At which pressure does Cu3SeO2 (P-6m2) attain a volume per atom of 13.15 Å³ within 0.04 Å³? I address this question with PBEsol in GPAW 26.7.0. The settings available to me were 0, 2.5, 5 and 7.5 GPa, and I have no results in between.

A first calculation at 0 GPa results in 13.41 Å³.

At this point my result was too high. It is known that pressure lowers the volume per atom, so the next setting I chose was 2.5 GPa, and it yielded 13.13 Å³.

This is close enough to 13.15 Å³ to meet the tolerance, and I stopped there.

Between the runs, interpolation gives about 2.32 GPa as the setting for exactly 13.15 Å³.